# Volume per atom of SiHCl2 (P2_1/c) as a function of strain along [001] under uniaxial stress

The strain along [001] under uniaxial stress is sought at which SiHCl2 (P2_1/c) has a volume per atom of 22.418 Å³, with a tolerance of 0.005 Å³. Calculations with r2SCAN+rVV10 in VASP 6.6.1 decide the question. Calculations are available only at the following settings: 0, +0.5, +1 and +1.5 %.

The search begins at 0 %, where the value obtained is 22.322 Å³.

The setting +0.5 % is chosen next, since the value so far is too low and stretching a crystal usually gives it more volume. The calculation at +0.5 % gives 22.349 Å³.

The linear estimate based on the last two runs is +1.78 %. At +1.5 %, the nearest setting available, the result is 22.419 Å³.

The result lies within the tolerance, so the search ends here.